The target is an ionisation energy of 6.63 eV, with a tolerance of 0.07 eV, among 12 films that contain chlorine. Each candidate is calculated separately with PBE in VASP 6.6.1. Earlier calculations give the band gap for every candidate, listed below.

```
candidate         crystal structure                    film  band gap (eV)
Li4ICl3(10-10)                    –  14 Å, I at the surface            3.5
Cd2AsCl(11-20)                 P3m1                   4.5 Å            1.7
RbLaCl4(11-20)                 R-3m                   5.1 Å            4.4
Sr2IBrCl2(11-20)                R3m                   4.8 Å            4.1
CsTlICl(110)                   P4mm                   3.5 Å            2.9
KCdCl3(010)                    Pnma                   4.1 Å            4.2
AlCuNCl(11-20)                 P3m1                   6.5 Å            1.5
YClO(100)                    P4/nmm                   7.8 Å            4.4
CsAgCl2(001)                   Cmcm                   5.8 Å            2.8
CsTlBrCl(110)                  P4mm                  10.3 Å            3.2
Li4BrCl3(11-20)                R-3m                   7.4 Å            4.8
RbKCl2(110)                  P4/mmm                   9.8 Å            4.7
```

Earlier results for films that contain chlorine show that those with a larger band gap mostly have a higher ionisation energy. That guides the choice of the next candidate. I started with CsTlICl(110) and got an ionisation energy of 4.94 eV. To bring the value up, the next candidate has a larger band gap: Li4BrCl3(11-20) (4.8 eV). The result is 6.58 eV. The value is acceptably close to 6.63 eV, which makes this crystal the answer.